# Finding a crystal of a chosen volume per atom among crystals that contain zirconium

Among 12 crystals that contain zirconium, one with a volume per atom of 30.7 Å³, within 0.6 Å³, is to be found. Candidates are calculated one at a time with r2SCAN+rVV10 in VASP 6.6.1. Listed below is the mean atomic mass of each candidate, known beforehand.

```
candidate          mean atomic mass (u)
ZrTiGe2O8 (I-4m2)                 34.36
ZrHf2NiSi4 (Pm)                   77.40
ZrSnS4 (C2/m)                     56.36
Ba2ZrTaO6 (Fm-3m)                 64.28
MgZrGe2O5 (P3m1)                  37.86
ZrTaSe4 (P-3m1)                   98.01
Zr2Ti4NbN7 (R-3m)                 40.35
ZrTe2 (CdI2 type)                115.47
Zr2CS2 (I4/mmm)                   51.72
MgZrO3 (P4mm)                     32.71
ZrSiTe (P4/nmm)                   82.30
ZrHfTe2S2 (P2/m)                  98.17
```

Among crystals that contain zirconium, a higher mean atomic mass has mostly gone with a larger volume per atom in earlier results. The choice is guided by this.

A first calculation, for MgZrO3, gives 14.0 Å³. The value lies below the target. A higher mean atomic mass is therefore sought, and ZrHfTe2S2, at 98.17 u, gives 27.0 Å³. Below target, so the next candidate has a higher mean atomic mass: ZrTe2 at 115.47 u, giving 31.0 Å³. The crystal sought has been found.